Search for a target formation energy among crystals with the cubic perovskite structure

This section searches 12 crystals with the cubic perovskite structure for a crystal with a formation energy of −2.986 eV/atom, allowing a deviation of 0.070 eV/atom. Calculations with PBE in SIESTA are carried out for one candidate after another. The table below lists the volume per atom of each candidate, taken from earlier calculations.

\begin{tabular}{lr}
\hline
candidate & volume per atom (Å³) \\
\hline
AlInO3 & 10.36 \\
YScO3 & 12.91 \\
SrNbO3 & 13.45 \\
BaZrO3 & 15.19 \\
LiNbO3 & 12.44 \\
CaFeH3 & 8.80 \\
LiWO3 & 11.85 \\
CsNaF3 & 18.57 \\
InWO3 & 12.92 \\
TiGaO3 & 11.66 \\
KNbO3 & 13.09 \\
SrTiO3 & 12.25 \\
\hline
\end{tabular}

Earlier results for crystals with the cubic perovskite structure show that those with a larger volume per atom mostly have a lower formation energy. This guides the choice of candidates. The first calculation is made for InWO3 and yields −1.615 eV/atom. This is too high, so the next candidate should have a larger volume per atom: BaZrO3, with 15.19 Å³. It gives −3.490 eV/atom. A straight line through the last two results places the target at a volume per atom of about 14.58 Å³. Of the remaining candidates, SrNbO3 comes nearest, with 13.45 Å³, and it gives −2.961 eV/atom. That result is within the tolerance, so this is the crystal that was sought.